**Finding a target bulk modulus among crystals of space group Amm2**

Target bulk modulus: 196 GPa, within 10 GPa. Candidates: 14 crystals of space group Amm2. Calculated one by one, PET-OMat-S, UPET 0.3.1. Each candidate already has a calculated mean nearest-neighbour distance. The values are below.

| candidate | mean nearest-neighbour distance (Å) |
|---|---|
| Sr4In2PN | 2.8480 |
| Co9Ag | 2.4471 |
| Ta2WMoN4 | 2.2082 |
| TaNb4W8Mo | 2.7532 |
| Zr2HfAl3Ni3 | 2.5737 |
| AgAu2PdPt2 | 2.8233 |
| La2AuPt3Si4 | 2.6114 |
| Co3Pd2RuSi3 | 2.3330 |
| Co4NiPd3 | 2.5279 |
| Co7Cu3 | 2.4731 |
| TiNbAl3NiRu4 | 2.5789 |
| MnFe3Co4B4 | 2.1271 |
| ZrTaNbN3 | 2.2141 |
| Cd4TeSeS2 | 2.6336 |

Earlier results on crystals of space group Amm2: as the mean nearest-neighbour distance rises, the bulk modulus mostly falls. A larger mean nearest-neighbour distance usually means a lower bulk modulus. This guides which candidate to try.

First candidate: Ta2WMoN4. Bulk modulus: 350 GPa. Over target, so larger mean nearest-neighbour distance next. Candidate Cd4TeSeS2, mean nearest-neighbour distance 2.6336 Å. Result: 44 GPa. Linear estimate for mean nearest-neighbour distance: 2.4223 Å. Co9Ag is closest among those left, with 2.4471 Å. Value 162 GPa. From the last two results, a straight line points to a mean nearest-neighbour distance of about 2.3934 Å. Ran Co3Pd2RuSi3 (2.3330 Å): 201 GPa. This crystal is the one we wanted. Search done after four runs.